The task is to find the biaxial strain in the (100) plane at which BiSbAs2O10 (P-1) has a mean nearest-neighbour distance of 1.821 Å, within 0.001 Å. The runs use WC in SIESTA. Only the following settings are available: -2, -1, 0, +1 and +2 %.

The first run, at 0 %, gives 1.817 Å.
The value so far is too low. Since stretching a crystal usually moves its atoms apart, the next setting is +2 %, which gives 1.824 Å.
Next comes +1 %, the available setting nearest to +1.1 %, where a straight line through the last two runs reaches the target. It gives 1.820 Å.
That result is close enough to the target of 1.821 Å, and the search stops after three runs.